The pressure giving Ge2PbC (P3m1) a density of 8.013 g/cm³ (within 0.030 g/cm³) is sought. Each run uses LDA in SIESTA. Runs are available only at 0, 2, 4 and 6 GPa.

At 6 GPa: 8.533 g/cm³. The result is too high, and pressure raises the density. That points to 2 GPa, which was run next and gives 8.205 g/cm³. Estimate by straight line: -0.3 GPa. Next run at 0 GPa: 8.020 g/cm³. The result is close enough to 8.013 g/cm³. Search ends.